Calculations with r2SCAN+D3(BJ) in VASP 6.6.1 are used to find the biaxial strain in the (0001) plane that brings the volume per atom of WSe2 (P6_3/mmc) to 20.78 Å³ within 0.04 Å³. Only the following settings can be evaluated: 0, +0.75, +1.5 and +2.25 %.

At +1.5 %, the initial run gives 21.03 Å³. The value so far is too high. Since stretching a crystal usually gives it more volume, the next run uses 0 %, which gives 20.54 Å³. The linear estimate based on the last two runs is approximately +0.73 %. The closest setting that can be used is +0.75 %, and it yields 20.78 Å³. The result agrees with the target of 20.78 Å³ within the tolerance, so no further runs are needed.